A crystal with a minimum direct gap of 3.366 eV, to within 0.200 eV, is to be found among 12 crystals of space group C2/m. Each candidate is calculated in turn with r2SCAN+D3(BJ) in the unnamed plane-wave code. The candidates are listed below together with their known mean atomic mass.

```
candidate   mean atomic mass (u)
Pt2Sn3S10                   71.1
BiS2                        91.0
InSbS                       89.5
Li2Nb4O11                   33.0
TiSn2Se2S4                  63.5
Sn2O3                       57.1
Sn3Se4S2                    81.8
Y2Si2O7                     31.5
SbBr3O                      75.5
MgZnO2                      30.4
ZnCdCl4                     53.3
BiCl                       122.2
```

A trend known from earlier results for crystals of space group C2/m was used: a higher mean atomic mass mostly goes with a smaller minimum direct gap.

InSbS is calculated first. A minimum direct gap of 1.600 eV is obtained.

With the result too low, Sn2O3 is taken next, as its mean atomic mass of 57.1 u is lower. It gives 2.226 eV.

A crystal with a lower mean atomic mass is required, as the last value is too low. Li2Nb4O11, whose mean atomic mass is 33.0 u, yields 3.158 eV.

Since the value is too low, a candidate with a lower mean atomic mass is chosen. MgZnO2 (30.4 u) gives 3.238 eV.

The target 3.366 eV is thereby met, so this crystal was taken as the one looked for.